You vary the biaxial strain in the plane normal to [001] for MoSi2 (I4/mmm) until its volume per atom comes to 13.79 Å³ within 0.03 Å³. The calculations run in the unnamed plane-wave code with r2SCAN. Only the settings -4.37, -0.19, 0, +0.6, +0.99, +1.43, +1.53, +1.82, +2.12 and +3.58 % are available for runs.

A first calculation at 0 % gives 13.36 Å³.

The current value is too low. From physics we know that stretching a crystal usually gives it more volume, so +1.53 % is the sensible next choice. It yields 13.70 Å³.

The last two runs, joined by a straight line, suggest about +1.93 %. The closest available choice is +1.82 %, and it yields 13.77 Å³.

This lies within the tolerance, so the search stops.